Which of the crystals that contain palladium has the wanted maximum atomic spin moment

Below, 10 crystals that contain palladium are examined one at a time until one has a maximum atomic spin moment within 0.1 μB of 4.4 μB. Each maximum atomic spin moment is calculated with PBE in CP2K. The crystal structures were relaxed beforehand with a different method, PBEsol. We already have the density of states near the Fermi level of every candidate from earlier calculations. These values are:

| candidate | structure | DOS within 0.2 eV of the Fermi level (states/eV per atom) |
|---|---|---|
| Fe3PdB2 | Fmm2 | 0.5 |
| Ni2Pd | Immm | 1.5 |
| Fe3PdIr3 | R3 | 1.1 |
| FeNiPdRh | Pmmm | 0.7 |
| Mn2PdSe2S | P3m1 | 0.3 |
| Co3Pd3Si2Ge | P-6 | 0.8 |
| Fe3NiPdPt | Amm2 | 0.6 |
| TiFePd6 | P4/mmm | 1.9 |
| FePd | R-3m | 0.8 |
| Fe2PdPt | I4/mmm | 0.6 |

In earlier results for crystals that contain palladium, the maximum atomic spin moment was mostly smaller when the density of states near the Fermi level was higher. The next candidate is chosen with this in mind.

We start with Fe3PdB2. Its maximum atomic spin moment is 2.4 μB. Too low. Moving to a lower density of states near the Fermi level, the search takes Mn2PdSe2S, at 0.3 states/eV per atom, which returns 4.4 μB. This crystal is the one the search was for. It took two runs to find it.